Candidates are calculated one after another until one has a surface energy of 0.5 J/m², within 0.1 J/m². The pool holds 11 films with (010) faces. The method is r2SCAN in VASP.

Earlier calculations provide the mean nearest-neighbour distance for all candidates. The table gives them.

```
candidate        crystal structure    film  mean nearest-neighbour distance (Å)
TiMo2S4(010)                  C2/m   4.7 Å                                 2.34
PbTe(010)                NiAs type   3.9 Å                                 3.16
Ge2BiSbTe5(010)                 Cm  12.1 Å                                 2.79
NiPdSiGe(010)               Pmc2_1  17.8 Å                                 2.36
Cu2SnS3(010)                    Cc  11.6 Å                                 2.29
ScTi2N3(010)                  Immm   6.4 Å                                 2.10
V2O5(010)                     Pmmn  17.4 Å                                 1.70
CsGeBr2Cl(010)                  Cm  12.0 Å                                 2.69
HfTiS4(010)                     Pc  18.6 Å                                 2.41
TiMoP2(010)                   Imm2   4.9 Å                                 2.39
Zn5Te4Se(010)                   Cm   8.5 Å                                 2.53
```

The choice of candidate follows a rule for films with (010) faces. In earlier results, a larger mean nearest-neighbour distance mostly came with a lower surface energy.

The search starts with Ge2BiSbTe5(010). The result is 0.1 J/m². A result that is too low calls for a smaller mean nearest-neighbour distance. The candidate Zn5Te4Se(010) has 2.53 Å. It yields 0.3 J/m². If the last two results are joined by a straight line, the target corresponds to a mean nearest-neighbour distance of roughly 2.27 Å. Among those not yet calculated, Cu2SnS3(010) (2.29 Å) is nearest, and the result is 0.5 J/m². With this result the search is complete after three runs. This crystal is the answer.